We seek the pressure that brings the lattice parameter a of YGaN2 (P-4m2) to 3.4314 Å. The tolerance is 0.0030 Å. Calculations use rSCAN in GPAW. Calculations are available only at 0, 2.5, 5 and 7.5 GPa.

Run one uses 0 GPa and gives 3.4758 Å.

So far the value is too high. The next setting is 5 GPa, chosen because pressure usually shortens the lattice parameters. It gives 3.4402 Å.

This moves toward the target but falls short. At 7.5 GPa, further on, the result is 3.4244 Å.

Between the neighbouring settings 5 GPa and 7.5 GPa, the result passes through the target of 3.4314 Å. Neither setting is within the tolerance. The nearest result is 3.4244 Å at 7.5 GPa. By linear interpolation, the target would be reached at about 6.4 GPa.